## Screening crystals of space group P31m by band gap

Among 12 crystals of space group P31m, we search for one whose band gap is 2.57 eV within 0.07 eV. The candidates are calculated one by one with r2SCAN, using the unnamed code. For each candidate, the formation energy from earlier calculations is listed here.

```
candidate	formation energy (eV/atom)
Al6Sb3AsP2	-0.4086
Ga6As3P2N	-0.3951
AlGa2Ag3S6	-0.6242
Al2Ga3InN6	-0.8791
AlGa2In3N6	-0.4421
Al2GaAg3S6	-0.7413
Si2SnC	0.3417
GaB5P6	-0.3720
Ga6P5N	-0.4666
Ga6Sb3AsP2	-0.2844
Cd5HgSeS5	-0.7171
Ga6PN5	-0.5145
```

In crystals of space group P31m, as earlier results show, the band gap mostly decreases as the formation energy becomes higher. This served as our guide in the search.

Our first candidate, AlGa2In3N6, gives a band gap of 0.95 eV.

Too low, so we move to a lower formation energy. The candidate Al2Ga3InN6 has -0.8791 eV/atom and gives 2.56 eV.

This crystal therefore meets the requirement, which completes the search after two runs.